Search among films that contain germanium for a given work function

The question is which of 14 films that contain germanium has a work function of 4.694 eV, within 0.040 eV. The work function is calculated with PBEsol in the unnamed plane-wave code, one candidate after the other.

The following table gives the known mean nearest-neighbour distance of the candidates. All values are from earlier calculations.

| candidate | crystal structure | film | mean nearest-neighbour distance (Å) |
|---|---|---|---|
| Mn2CoIrGe2(11-20) | P-6m2 | 4.1 Å | 2.482 |
| Si4GeC(11-20) | P3m1 | 7.2 Å | 2.114 |
| YGe3(001) | Cmcm | 7.8 Å | 2.587 |
| Ni2SiGe(010) | Pmc2_1 | 5.6 Å | 2.258 |
| Ti3Mn3Rh3Ge2Pb(110) | – | 13 Å, Pb at the surface | 2.536 |
| NiPtGe2(010) | P2_1/c | 8.9 Å | 2.395 |
| Ge2Sn3Sb5(100) | – | 15 Å, Ge at the surface | 2.921 |
| BaSrRh4Ge4(010) | C2/m | 4.2 Å | 2.540 |
| CaNiGe(100) | P4/nmm | 12.4 Å | 2.517 |
| CoNi2IrSi2Ge2(001) | – | 9 Å, Ir at the surface | 2.328 |
| Si5Ge4C(100) | Imm2 | 5.6 Å | 2.183 |
| TiTaSi2Ge2(100) | C2 | 8.5 Å | 2.555 |
| Ge3Sn2Pb3(0001) | – | 11 Å, Ge at the surface | 2.959 |
| LaCo2Ge2(100) | I4/mmm | 6.0 Å | 2.421 |

The choice follows a trend seen in earlier results for films that contain germanium. When the mean nearest-neighbour distance is larger, the work function is mostly smaller. First candidate: TiTaSi2Ge2(100). Result: 4.322 eV. The result is below the target. Next is CoNi2IrSi2Ge2(001), whose mean nearest-neighbour distance is smaller, at 2.328 Å. It gives 4.607 eV. A linear estimate from the last two results gives a mean nearest-neighbour distance of about 2.259 Å. The closest remaining candidate is Ni2SiGe(010), at 2.258 Å. The result is 4.519 eV. Against the rule of thumb, Ni2SiGe(010) moved away from the target. Other factors than mean nearest-neighbour distance matter too. We go on. With the value below the target, the search moved to Si5Ge4C(100), a crystal with a smaller mean nearest-neighbour distance (2.183 Å), which gives 4.713 eV. This crystal meets the target of 4.694 eV. The search ends here.